### Finding the biaxial strain in the (010) plane that gives Zn3CdTe2S2 (Cmm2) a set mean nearest-neighbour distance

The question is which biaxial strain in the (010) plane brings the mean nearest-neighbour distance of Zn3CdTe2S2 (Cmm2) to 2.467 Å, within 0.002 Å. Each run uses PET-MAD-S 1.6 in UPET. Runs can be made at -2, -1, 0, +1 and +2 % and at no other settings.

Starting at +2 % gives 2.490 Å.
It is known that stretching a crystal usually moves its atoms apart. With the current value too high, the next setting is 0 %, giving 2.473 Å.
A linear estimate from the last two runs puts the target near −0.7 %. The closest setting, −1 %, yields 2.466 Å.
That meets the target of 2.467 Å within tolerance. The search stops here, after three runs.